Which of 13 crystals of two elements has a mean nearest-neighbour distance of 2.84 Å, within 0.03 Å? Candidates are calculated one at a time with r2SCAN in GPAW. The table lists the mean atomic mass of the candidates, which is already available.

```
candidate,structure,mean atomic mass (u)
CuSe,Cmcm,71.3
AgTe3,Im-3m,122.7
SiSn,P-6m2,73.4
Ag2Pb,antifluorite,141.0
Mg2Si,antifluorite,25.6
InSn,P3m1,116.8
CaGe2,I4/mmm,61.8
SnC,WC type,65.4
SiGe3,Cmcm,61.5
TiTa,P4/mmm,114.4
InSb,zinc blende,118.3
WP,zinc blende,107.4
Cd7Pb,P4/mmm,124.3
```

Earlier results for crystals of two elements show that those with a higher mean atomic mass mostly have a larger mean nearest-neighbour distance. This was used to guide the choice. The first calculation is for CuSe and gives 2.36 Å. Because the result is too low, Cd7Pb is calculated next, as its mean atomic mass of 124.3 u is higher. It gives 3.11 Å. A straight line through the last two results puts the target at a mean atomic mass of about 105.2 u. Of the crystals left, WP comes nearest, at 107.4 u, and gives 2.33 Å. A straight line through the last two results puts the target at a mean atomic mass of about 118.5 u. Of the candidates left, InSb comes nearest, with 118.3 u, and it gives 2.83 Å. This is the crystal being searched for, and the search ends after four runs.